## SiSnC2 (P6_3mc): adjusting biaxial strain in the (0001) plane to reach a wanted density

To see at which biaxial strain in the (0001) plane SiSnC2 (P6_3mc) attains a density of 5.39 g/cm³, within 0.01 g/cm³, we run a sequence of calculations with PBE in GPAW 26.7.0. It is worth stating the constraint explicitly: the only settings available for runs are -2.4, -1.6, -0.8 and 0 %.

Starting at 0 %, we find 5.31 g/cm³. The value so far is too low. Since stretching a crystal usually lowers its density, the next setting should lie on the side this indicates, and so we take -0.8 %, which gives 5.39 g/cm³. This result is within the tolerance, so the search is finished.